Among 11 crystals of space group R3m that contain carbon, one with a formation energy of 1.0377 eV/atom, within 0.0400 eV/atom, is sought. Candidates are calculated one at a time with WC in SIESTA. The volume per atom of the candidates, taken from earlier calculations, is listed below.

\begin{tabular}{lr}
\hline
candidate & volume per atom (Å³) \\
\hline
Si4Ge2SnC3 & 15.54 \\
NbSiGeC & 16.79 \\
SiPb2C & 24.65 \\
GePb2C & 25.59 \\
TaSiGeC & 16.61 \\
SiGePbC & 20.18 \\
ZrSiGeC & 18.50 \\
TiWCN & 10.01 \\
SnGeSiC & 18.78 \\
Si9C & 18.34 \\
GeSn2C & 22.52 \\
\hline
\end{tabular}

For crystals of space group R3m that contain carbon, earlier results link a larger volume per atom to a higher formation energy in most cases, which guides the choice of candidate. The first result, for SiGePbC, is 0.6143 eV/atom. Too low. Moving to a larger volume per atom, the next candidate is GeSn2C (22.52 Å³), which yields 0.6647 eV/atom. That is too low, so a crystal with a larger volume per atom comes next: GePb2C, with 25.59 Å³. It gives 1.0448 eV/atom. This crystal is the one looked for, found after three runs.